**Choosing the biaxial strain in the (001) plane that gives ZrHfSi2O8 (I-4m2) a wanted density**

For ZrHfSi2O8 (I-4m2), where does the density hit 5.86 g/cm³, to within 0.02 g/cm³, as we vary the biaxial strain in the (001) plane? We find out with PET-OMAD-S in UPET. What we have to work with is a fixed set of settings, namely -4.5, -3, -1.5 and 0 %.

We start at 0 %, which gives 5.81 g/cm³. The value so far is too low, and since stretching a crystal usually lowers its density, the next setting to try is -3 %, which gives 6.05 g/cm³.

With the target bracketed by -3 % and 0 %, -1.5 % is the natural next setting. It gives 5.93 g/cm³. Here the search ends without a setting that works. The target of 5.86 g/cm³ lies between the results for -1.5 % and 0 %, which are neighbours among the available settings, but neither result is within the tolerance. The closer of the two is 0 %, with 5.81 g/cm³, and a straight line between the two results would reach the target at about -0.6 %.

If you want the whole sequence at a glance, every run so far is in the table below, in the order it was made.

| strain (%) | density (g/cm³) |
|---|---|
| 0 | 5.81 |
| -3 | 6.05 |
| -1.5 | 5.93 |